# Locating the biaxial strain in the (010) plane at which Ba2TaBiO6 (C2/m) reaches a target mean nearest-neighbour distance

Ba2TaBiO6 (C2/m): the biaxial strain in the (010) plane is sought at which the mean nearest-neighbour distance equals 2.189 Å within 0.004 Å. Runs use r2SCAN in VASP. The available settings are limited to -3, -1.5, 0, +1.5 and +3 %.

Run 1 at 0 % yields 2.173 Å. Stretching a crystal usually moves its atoms apart. With the value too low, the next run uses +3 % and gives 2.204 Å. From a straight line through the two latest results, the target is expected near +1.5 %. At +1.5 %, the nearest setting available, the result is 2.188 Å. This is within tolerance. The search ends.

The following table lists each of the runs above in the order in which they were carried out.

```
strain (%)  mean nearest-neighbour distance (Å)
0                                         2.173
3                                         2.204
1.5                                       2.188
```